The workflow varies the pressure for InAgSe2 (I-42d). It stops when the calculated volume per atom is within 0.1 Å³ of 27.2 Å³. All runs use PBE in GPAW. Runs are possible only at the following settings: 0, 1.5, 3 and 6 GPa.

The starting setting is 0 GPa. The calculated value there is 28.8 Å³.

The current value is too high. It is known that pressure lowers the volume per atom. The search therefore moves to 3 GPa, which gives 27.2 Å³. The result matches the target of 27.2 Å³ within the tolerance. No further runs are needed.